# Protocol: the pressure needed for a target change in volume per atom of Ba (bcc)

Aim: the pressure that brings the change in volume per atom of Ba (bcc) to -20.40 %, within 1.00 %. Method: PBEsol in Quantum ESPRESSO. The set of settings I can compute is fixed to 1.5, 3, 4.5 and 6 GPa, and no other setting can be checked.

My first calculation is at 6 GPa, with a result of -32.77 %. Because the starting setting was already at the edge of the range and its result was too low, the search can only move in one direction. I take 4.5 GPa and obtain -28.05 %. The linear estimate from the last two runs is about 2.1 GPa. The closest setting is 1.5 GPa. It gives -12.08 %. Drawing a straight line through the last two runs puts the target at roughly 3.1 GPa. I take 3 GPa, the nearest available, and get -20.80 %. That meets the target of -20.40 % within the tolerance, and the search ends after four runs.